Goal: find, among 11 crystals that contain sodium, a crystal whose volume per atom is within 0.700 Å³ of 25.628 Å³. The volume per atom of each candidate is calculated separately with vdW-DF-cx in SIESTA. Already available is the mean atomic mass of every candidate, as shown below.

| candidate | mean atomic mass (u) |
|---|---|
| NaSi (rock salt) | 26 |
| KNaF2 (R-3m) | 25 |
| NaBiS2 (P4/mmm) | 74 |
| NaGa2TlTe4 (I422) | 110 |
| NaLiTaNbO6 (R3) | 40 |
| NaLaHf2O6 (Amm2) | 61 |
| NaLi3H4 (Pm-3m) | 6 |
| Na2MgHg (P6_3/mmc) | 68 |
| NaNbSe2O7 (Cmcm) | 35 |
| Rb5NaSe3 (P-62m) | 76 |
| Na2MgCd (P6_3/mmc) | 46 |

For crystals that contain sodium, earlier results indicate that the volume per atom is mostly larger where the mean atomic mass is higher. The choice of candidates follows this trend. We start with KNaF2: 16.101 Å³. Too low. Next is NaLaHf2O6, whose mean atomic mass is higher at 61 u. Result: 13.635 Å³. For NaLaHf2O6, the rule of thumb fails: the result moved away from the target. The mean atomic mass alone does not settle the matter, so the search goes on. Since the value is below the target, the next candidate has a higher mean atomic mass: Rb5NaSe3 at 76 u, giving 38.547 Å³. From a straight line through the last two points, the target lies at a mean atomic mass of about 68 u, so Na2MgHg, the nearest remaining candidate at 68 u, is next and gives 25.191 Å³. With this result the crystal in question is found, after four runs.